## Finding a crystal with a given shear modulus among crystals of space group Cmmm

The question is which of 15 crystals of space group Cmmm has a shear modulus of 97.55 GPa within 4.00 GPa. To answer it, we calculate the shear modulus with PET-OMat-S in UPET, taking the candidates one by one.

The following table summarises the volume per atom for all candidates, as obtained in earlier calculations.

```
candidate  volume per atom (Å³)
MnFe7                     11.32
TiNbS4                    20.27
TiAl2                     15.93
AlIn3Ni2                  18.93
Co2PdPt                   13.36
ZrTi2VSi4                 15.20
GdGa2Ni                   18.57
SnSiO4                    10.22
Al3CuRu2                  13.40
Y3TiN4                    13.26
Fe2NiPt                   12.72
TiSiO4                     9.36
YInN2                     13.92
CoNiF4                    11.81
NbW3                      16.62
```

Among crystals of space group Cmmm, a larger volume per atom has mostly gone together with a lower shear modulus in earlier results. We use this trend to decide which candidate to try next. The first candidate is TiSiO4, and the calculation gives a shear modulus of 143.30 GPa. Since the result is too high, Co2PdPt comes next. Its volume per atom of 13.36 Å³ is larger. The calculation gives 88.33 GPa. By a linear estimate from the last two results, the target should lie at a volume per atom of about 12.69 Å³. The candidate left that comes nearest is Fe2NiPt, with 12.72 Å³, and its result is 96.25 GPa. This crystal thus meets the target of 97.55 GPa within the tolerance, and the search is complete after three runs.